From a set of 12 crystals that contain titanium, a crystal with a volume per atom of 11.60 Å³, within 0.40 Å³, is to be found. For this, PBEsol calculations in VASP are carried out on one candidate after another.

The mean atomic mass is already known for each candidate and is listed in the following table.

```
candidate,structure,mean atomic mass (u)
Zr3TiSe8,Pmm2,79.44
YTiGa,P4/nmm,68.83
KScTi2O6,Amm2,27.58
TiPbN2,R-3m,70.77
Ti4MoN5,P-6m2,35.75
CaTiPbBiO6,F-43m,60.01
Sr2TiN2Cl2,I4/mmm,46.00
TiSnO4,Pmn2_1,38.43
TiS,rock salt,39.96
Ti5Si3,P6_3/mcm,40.45
Hf4TiO10,C2/m,61.45
BaTi2O5,C2,39.13
```

Earlier results for crystals that contain titanium show that those with a higher mean atomic mass mostly have a larger volume per atom. This guides the choice of candidates. The first crystal taken up is CaTiPbBiO6, and its volume per atom is found to be 13.73 Å³. The result lies above the target. Moving to a lower mean atomic mass, the next candidate is Sr2TiN2Cl2 (46.00 u), which gives 17.78 Å³. The result for Sr2TiN2Cl2 departs from the expected trend and lies further from the target. This indicates that the mean atomic mass alone does not govern the outcome. The search proceeds nonetheless. Because the result lies above the target, the choice falls on a crystal with a lower mean atomic mass, namely Ti4MoN5 (35.75 u). The calculated value is 9.58 Å³. Joining the last two results by a straight line places the target near a mean atomic mass of 38.27 u. Among the candidates left, TiSnO4 (38.43 u) is the closest, and its calculation yields 11.28 Å³. The target is met by TiSnO4, with 11.28 Å³, after four runs.